The search asks which of 12 crystals that contain boron has a density of 6.45 g/cm³, within 0.10 g/cm³. The density is calculated with PBEsol in GPAW, one candidate at a time. The known mean atomic masses of the candidates are given in the table that follows.

| candidate | structure | mean atomic mass (u) |
|---|---|---|
| AlB3As2N2 | P3m1 | 29.7 |
| In3BN4 | P3m1 | 51.4 |
| Al2B3As4P | Cm | 41.7 |
| GaB3As4 | P-43m | 50.2 |
| CaSiB12 | P4/mmm | 14.1 |
| YRe2SiB | Cmcm | 100.0 |
| Al2BAsP2 | I-4m2 | 33.6 |
| CuAgB2C2 | P-3m1 | 36.2 |
| MnCrB8 | C2/m | 19.3 |
| YScBN3 | P3m1 | 31.1 |
| VSi2B | R3m | 29.5 |
| AlBBiAs | R3m | 80.4 |

Since earlier results for crystals that contain boron show that those with a higher mean atomic mass mostly also have a higher density, the mean atomic mass served as a guide in choosing the next candidate. The search begins with GaB3As4, and the calculation gives 5.28 g/cm³. The result is too low. A crystal with a higher mean atomic mass is chosen next, namely In3BN4, with 51.4 u, and the calculation gives 6.52 g/cm³. This crystal is therefore the one the search was looking for, found after two runs.